Searching over pressure for a target bulk modulus in Zn (hcp)

For Zn (hcp) I wanted the pressure at which the bulk modulus reaches 103.35 GPa, within 3.00 GPa. I searched for it with PBEsol calculations in VASP 6.6.1. Runs can be done at 0, 4, 8 and 12 GPa and at no other setting.

At 0 GPa, the first run gave 85.14 GPa. The first run, made at the limit of the available settings, produced a value that was too low. All remaining candidates therefore lay on one side of it, and of these I took 8 GPa, which gave 121.05 GPa. Drawing a straight line through the last two results, I expected the target near 4.1 GPa. The closest setting I could use was 4 GPa, which gave 102.81 GPa. Since this lies within the tolerance, no further runs were needed. The search took three runs in total.